We search for the shear strain between [001] and [110] at which the band gap of Ba2ZrTiO6 (P4/mmm) equals 2.226 eV within 0.006 eV, using PBE in Quantum ESPRESSO. Runs can only be done at 0, +1.5, +3 and +4.5 %. Nothing in between is available.

Starting at +4.5 %, the calculation returns 2.111 eV. Run 1 was at an end of the available range. The value was too low. The search continues on the one remaining side. Setting +1.5 % gives 2.197 eV. From a linear estimate through the last two points, the target lies near +0.5 %. The closest available setting, 0 %, yields 2.223 eV. After three runs, the setting 0 % gives 2.223 eV and meets the target.

The following table summarizes every run so far, in chronological order.

| strain (%) | band gap (eV) |
|---|---|
| 4.5 | 2.111 |
| 1.5 | 2.197 |
| 0 | 2.223 |